The question here is at which biaxial strain in the (001) plane the minimum direct gap of Ta2O5 (Pmmn) reaches 4.733 eV, within 0.020 eV, and calculations with HSE06@PBE in GPAW 26.7.0 are used to answer it. All structures had first been relaxed with PBE, and the present calculations were carried out on these relaxed structures. It should be kept in mind that the available settings are restricted to -1.5, -1, -0.5 and 0 %, and no calculation can be performed between or beyond them.

A first calculation at −1 % yields 4.851 eV. The result exceeds the target. With only one run it is not yet known which way the setting should change, so a second run follows at 0 %, and it yields 4.617 eV.

On a linear estimate based on the last two runs the target lies at roughly −0.50 %. Of the settings available, −0.5 % comes closest, and there the result is 4.725 eV. That is close enough to 4.733 eV, so no further run is needed.